# Maximum zone-centre phonon frequency without LO shift across crystals that contain antimony: searching for a target value

The question is which of 13 crystals that contain antimony has a maximum zone-centre phonon frequency without LO shift of 122.3 cm⁻¹, within 30.0 cm⁻¹. The maximum zone-centre phonon frequency without LO shift is calculated with PET-OMat-S in UPET, one candidate at a time.

The mean atomic mass is already known for every candidate, as listed below.

```
candidate	structure	mean atomic mass (u)
TaBiSb2O10	Amm2	57
Ga2SbAs	P3m1	84
Ga2B3SbN6	P3m1	31
Na3SbSe4	I-43m	63
Sc2AlSb3	P-6m2	80
Ru2Sb2TeS	P2_1	101
GaIn2Sb2As	I-4m2	103
TmSb	rock salt	145
Mn3Zn2Co6Sb	P-3m1	64
In4BiSb2P	Pmm2	118
TaSbS2	P-6m2	92
AlGa2InSb4	Pm	96
Cu12Sn3Sb	Pmm2	78
```

A rule of thumb from earlier work on crystals that contain antimony: where the mean atomic mass is higher, the maximum zone-centre phonon frequency without LO shift is mostly lower. This guides the choice here.

For Sc2AlSb3, the first one tried, the maximum zone-centre phonon frequency without LO shift is 250.9 cm⁻¹. That is too high, so the next candidate should have a higher mean atomic mass: TaSbS2, with 92 u. It gives 386.6 cm⁻¹. The result for TaSbS2 moved away from the target. The mean atomic mass is a guide here, not the whole story. To bring the value down, the next candidate needs a higher mean atomic mass. That is In4BiSb2P, with 118 u, which gives 250.1 cm⁻¹. A straight line through the last two results puts the target at a mean atomic mass of about 142 u. Of the remaining candidates, TmSb comes nearest (145 u), and it gives 130.3 cm⁻¹. So this crystal is the one, found after four runs.